### Thickness of a film with (001) faces as a control parameter for the surface energy of TiNiSi (Pnma)

At which thickness of a film with (001) faces does the surface energy of TiNiSi (Pnma) reach 2.921 J/m², within 0.002 J/m²? This section answers the question with PBEsol calculations in VASP. Calculations are available only at 3.5, 7, 10.4 and 13.9 Å.

A first calculation at 7 Å yields 2.874 J/m². The result lies below the target. To find out which way to move, a second run is made at 3.5 Å, giving 2.586 J/m². The last step went in the wrong direction, so the next run is made on the other side, at 10.4 Å. It gives 2.920 J/m². The result is close enough to 2.921 J/m² to lie within the tolerance, so the search stops here.